Target: a lattice parameter a of 6.6431 Å for Sc2Ge2O7 (C2/m), within 0.0080 Å. Calculations with BEEF-vdW in VASP search over pressure. Available settings for runs: 0, 3, 6, 9 and 12 GPa, and none in between.

The first run, at 0 GPa, gives 6.6583 Å. The value so far is too high. Since pressure usually shortens the lattice parameters, the next run uses 6 GPa, which gives 6.5871 Å. The results at 0 GPa and 6 GPa bracket the target. At 3 GPa, between them, the result is 6.6189 Å. Neither 0 GPa nor 3 GPa gives a result within tolerance of the target, 6.6431 Å, although the target lies between their results. The nearer one is 0 GPa (6.6583 Å). By a straight line between the two, the target would be reached at about 1.2 GPa.